### Locating the thickness of a film with (11-20) faces that yields a desired work function for MoPH (P-6m2)

The aim is a work function of 4.37 eV (tolerance 0.02 eV) for MoPH (P-6m2), to be reached by varying the thickness of a film with (11-20) faces. Calculations use PBE in SIESTA 5.4.2. No setting other than 4.5, 6.1, 7.6 and 9.1 Å can be sampled.

At 9.1 Å, the initial calculation yields 4.70 eV.

The first run used a setting at one end of the available range and gave a value above the target, so only settings on one side remain. The next run, at 6.1 Å, gives 4.37 eV.

This value falls inside the tolerance, which concludes the search.